# Screening arsenic-doped crystals by substitution energy

Among 10 arsenic-doped crystals, we seek one with a substitution energy of -0.60 eV, allowing a deviation of 0.07 eV. Each candidate is calculated separately with r2SCAN, using the unnamed plane-wave code.

The following table lists the candidates together with their change in volume per atom, which earlier calculations had already provided.

```
candidate  crystal structure                      defect  change in volume (%)
V3Ge                   Pm-3n  As-doped, cell of 32 atoms                  -0.2
GaInP2                    Cm  As-doped, cell of 36 atoms                   0.7
CdGeP2                 I-42d  As-doped, cell of 32 atoms                   0.9
Sr3SiO                  Pnma  As-doped, cell of 40 atoms                  -0.5
Hf2Ni2Si3               Cmcm  As-doped, cell of 28 atoms                   0.7
Si4GeC2                  R3m  As-doped, cell of 42 atoms                   0.4
BaPtP                  P2_13  As-doped, cell of 48 atoms                   0.6
SrSi2                 P4_132  As-doped, cell of 24 atoms                   1.0
Nb5Si3              P6_3/mcm  As-doped, cell of 32 atoms                   0.3
MnCo2Si              Heusler  As-doped, cell of 32 atoms                   1.0
```

For arsenic-doped crystals, earlier results show that the change in volume per atom and the substitution energy mostly rise together, with a larger change in volume per atom usually meaning a higher substitution energy. This pattern guided which candidates were tried.

1. The search begins with As-doped CdGeP2, and the calculation gives 1.51 eV.
2. To bring the value down, the search turns to As-doped Sr3SiO, which has a smaller change in volume per atom of -0.5 %. Its result is -1.40 eV.
3. From a straight line through the previous two points, the target should correspond to a change in volume per atom of about -0.1 %. The candidate nearest to this is As-doped V3Ge, with -0.2 %, which gives -0.63 eV.

That result matches the target of -0.60 eV, so this crystal is the one that was sought.